Locating the biaxial strain in the (010) plane at which Si2N2O (Cmc2_1) attains a given volume per atom

For Si2N2O (Cmc2_1), the biaxial strain in the (010) plane is sought at which the volume per atom equals 12.010 Å³ to within 0.060 Å³. The calculations employ PBE and were run in Quantum ESPRESSO. The runs are restricted to -3, -1.5, 0, +1.5 and +3 %, and no other settings are available.

The initial run was made at 0 % and produced 12.185 Å³.

The value obtained so far is too high. Since stretching a crystal usually gives it more volume, the next run was made at −3 %, which gives 11.619 Å³.

A straight line through the last two runs reaches the target at about −0.9 %. The nearest available setting is −1.5 %, which gave 11.904 Å³.

Between the neighbouring settings −1.5 % and 0 % the result passes the target of 12.010 Å³, yet neither setting lies within the tolerance. The nearest result is that of −1.5 %, namely 11.904 Å³. Interpolating linearly, the target would be reached at roughly −0.9 %.